The aim here is to find the strain along [001] under uniaxial stress at which the uniaxial stress of ZnF2 (rutile) comes to 1.57 GPa, within 0.30 GPa. Each step is a PET-OMat-S calculation run in UPET. Calculations are available only at -3, -1.5, +1.5 and +3 %, so the answer has to be one of these settings.

Starting at −3 %, we find −3.41 GPa. At present the result is too low. We know that more stretching needs more tensile stress, and this points towards +1.5 %. That setting gives 1.71 GPa. This lies within the tolerance, so 1.57 GPa counts as reached after two runs in total.